### Finding the biaxial strain in the (0001) plane that gives GaAlAs2 (R3m) a chosen band gap

The question is at which biaxial strain in the (0001) plane the band gap of GaAlAs2 (R3m) reaches 0.64 eV. A tolerance of 0.02 eV is allowed. Calculations with PBE+D3(BJ) in CP2K 2026.2 answer it. We can run the calculation at -1, 0, +1 and +2 %, and at no other setting.

First run: at 0 %, the value is 0.84 eV. Too high. A single run cannot show the direction. The next run is at -1 %. It yields 0.93 eV. Draw a straight line through the last two points. It meets the target near +2.2 %. At +2 %, the closest setting, we get 0.44 eV. A linear estimate puts the target at about +0.8 %. The closest setting we can use is +1 %. This yields 0.65 eV. This is close enough. The search is complete after four runs.